At which biaxial strain in the (001) plane does the density of LaCuSO (P4/nmm) reach 6.473 g/cm³, to within 0.010 g/cm³? Calculations with PBEsol in VASP answer the question. The available runs cover -2, -1, 0, +1 and +2 % and nothing in between.

A first run at 0 % returns 6.408 g/cm³. It is known that stretching a crystal usually lowers its density. With the current value too low, the search moves to -1 % and obtains 6.467 g/cm³. The value meets the target of 6.473 g/cm³ within the tolerance. The search is complete after two runs.